# Picking a crystal with a set maximum zone-centre phonon frequency without LO shift from crystals of space group P4/mmm

Calculations with PBEsol, run in VASP, are made one candidate at a time to find which of 14 crystals of space group P4/mmm reaches a maximum zone-centre phonon frequency without LO shift of 276 cm⁻¹, within 30 cm⁻¹.

The table lists the mean nearest-neighbour distance of each candidate, taken from earlier calculations.

| candidate | mean nearest-neighbour distance (Å) |
|---|---|
| CsAgF2 | 2.711 |
| Al2Ir | 2.545 |
| CdCoO2 | 2.226 |
| ZrMoCN | 2.205 |
| NbAlCo2 | 2.495 |
| LuAlIn2 | 3.107 |
| LiAuSe | 2.492 |
| NaAgBr2 | 2.882 |
| ScAlP2 | 2.568 |
| Cs2SrV4O12 | 1.892 |
| Ca2TiSnO6 | 2.096 |
| CdSnS2 | 2.778 |
| TiAlCo2 | 2.494 |
| K2NbSbO6 | 2.152 |

Among crystals of space group P4/mmm, a larger mean nearest-neighbour distance mostly goes with a lower maximum zone-centre phonon frequency without LO shift, according to earlier results. The search uses this to choose the next candidate.

The search begins with Cs2SrV4O12. Its maximum zone-centre phonon frequency without LO shift is 989 cm⁻¹.

This is too high, so a crystal with a larger mean nearest-neighbour distance is tried next: CdSnS2, whose mean nearest-neighbour distance is 2.778 Å. It gives 199 cm⁻¹.

A linear estimate from the last two results places the target near a mean nearest-neighbour distance of 2.692 Å. The closest remaining candidate is CsAgF2 (2.711 Å), which yields 289 cm⁻¹.

With this result, the search has found its crystal after three runs.